# Adjusting biaxial strain in the (010) plane to reach a chosen in-plane stress for Sr2TaBiO6 (Amm2)

Runs with PBEsol in VASP are used to pin down the biaxial strain in the (010) plane at which the in-plane stress of Sr2TaBiO6 (Amm2) equals 1.0 GPa, to within 0.2 GPa. Only -2, -1, +1 and +2 % are on offer as run settings.

We begin at -2 %, which gives -1.7 GPa. Current result too low. Physically, more stretching needs more tensile stress. That points towards +1 %, which returns 0.9 GPa. Inside the tolerance, so no further runs are needed. Two runs in all.